Search among films that contain magnesium for a specified ionisation energy

Which of 10 films that contain magnesium has an ionisation energy of 3.902 eV, to within 0.080 eV? Candidates are calculated one after another with r2SCAN in VASP. All structures used here were previously relaxed with PBEsol.

For each candidate, the band gap is available from earlier work and appears in the table below.

| candidate | crystal structure | film | band gap (eV) |
|---|---|---|---|
| MgSe(11-20) | wurtzite | 4.2 Å | 3.7 |
| Mg2Zn3SnO6(10-10) | – | 10 Å, Sn at the surface | 1.3 |
| MgZnSeS(11-20) | R3m | 8.0 Å | 3.0 |
| Mg2Sn(110) | antifluorite | 11.9 Å | 0.2 |
| CaMgO4(001) | P2_1/c | 10.3 Å | 3.7 |
| MgSiN2(11-20) | P3m1 | 7.7 Å | 2.1 |
| MgZnO2(11-20) | P3m1 | 9.8 Å | 2.6 |
| MgGaInO4(11-20) | R3m | 5.0 Å | 2.1 |
| MgGeAs2(110) | I-42d | 4.2 Å | 1.3 |
| NaMgF3(100) | Pnma | 8.2 Å | 6.8 |

Previous results for films that contain magnesium suggest that the ionisation energy is mostly higher when the band gap is larger, and the candidates are chosen accordingly. The first candidate is NaMgF3(100), whose ionisation energy comes out as 8.498 eV. Too high, so Mg2Sn(110) is tried next, with a smaller band gap of 0.2 eV. Its result is 3.900 eV. This crystal therefore meets the target of 3.902 eV within the tolerance and is the one sought.